Task: tune the biaxial strain in the (001) plane until GeN2 (Pa-3) has an electronic permittivity of 6.844, within 0.010. All runs are r2SCAN in the unnamed plane-wave code. The available settings are limited to 0, +0.5, +1 and +1.5 %, and the answer must be sought among these.

We started at 0 % and got 6.698. First run was at the edge of the available settings, and the value fell short. That leaves only settings on one side to try. Running +0.5 % next: 6.769. A straight line through the last two runs hits the target at about +1.03 %. The nearest available setting is +1 %, which gives 6.843. That is within the tolerance, so the search stops here after three runs.